## Search among crystals that contain magnesium for a set minimum direct gap

Goal: among 10 crystals that contain magnesium, find one with a minimum direct gap of 1.09 eV (tolerance 0.10 eV). Each candidate is calculated separately in GPAW at the HSE06@PBE level. Structures used here were first relaxed at the r2SCAN level.

Already available for all candidates is the mean atomic mass:

```
candidate       structure  mean atomic mass (u)
K2MgI4             I4/mmm                    87
MgHfCdGeO6             R3                    48
Mg3Zn3Al4N8            C2                    27
Mg2Cd4Se3S3          P3m1                    69
BaMg3Nb2Al2O12       I4mm                    32
MgHgSe2               R3m                    96
MgZnS2                 Cm                    38
NaMgBO3              C2/c                    18
MgZnSe2              P3m1                    62
Mg2Sb3AsO12          Cmm2                    38
```

Choice of candidate uses a trend from earlier results: among crystals that contain magnesium, those with a higher mean atomic mass mostly have a smaller minimum direct gap.

Beginning with MgZnS2 gives 3.95 eV. The result is above target. Next comes MgHgSe2, whose mean atomic mass is higher at 96 u, and it gives 1.06 eV. That matches. Search done after two runs.